The share of Li replaced by Na at which LiC (Immm) has a lattice parameter a of 4.070 Å (tolerance 0.006 Å) is determined from a series of PBE calculations with SIESTA 5.4.2. Calculations are available only at 0, 25, 50, 75 and 100 %.

Run 1: 0 %, result 3.615 Å. Run 1 was placed at a boundary setting and returned a value below the target. All remaining candidates lie on one side of it. The next run, at 50 %, returned 4.052 Å.

Right direction, insufficient step. Continuing to 75 % gives 4.081 Å. Neither 50 % nor 75 % gives a result within the tolerance, although the target 4.070 Å lies between their results and no setting lies between them. The better of the two is 75 %, at 4.081 Å. The linear estimate for the target is about 66 %.